# Formation energy of crystals that contain strontium: search for a target value

Which of 9 crystals that contain strontium has a formation energy of -0.599 eV/atom, within 0.070 eV/atom? The formation energy is calculated with PBEsol in VASP 6.6.1, one candidate at a time.

The following values of volume per atom come from earlier calculations on the candidates.

```
candidate    structure  volume per atom (Å³)
SrCaO2            Pnma                 15.56
BaSrNiWO6        F-43m                 12.47
SrSn2PbO6       P4/mmm                 13.48
Sr2PbO4         I4/mmm                 16.15
SrLiAlF6          P312                 12.70
SrCaNbFeO6       F-43m                 11.36
Sr2Au3PdGe4       C222                 20.56
Sr6GeCO2          Imm2                 23.54
Sr2ZrHfP4         Imma                 21.82
```

Among crystals that contain strontium, a larger volume per atom has mostly gone with a higher formation energy in earlier results. The search uses this to pick the next candidate. A first calculation for BaSrNiWO6 yields -2.402 eV/atom. Since the value is below the target, Sr2Au3PdGe4 is chosen for its larger volume per atom of 20.56 Å³. Its result is -0.579 eV/atom. The search ends with this crystal, which meets the target of -0.599 eV/atom after two runs.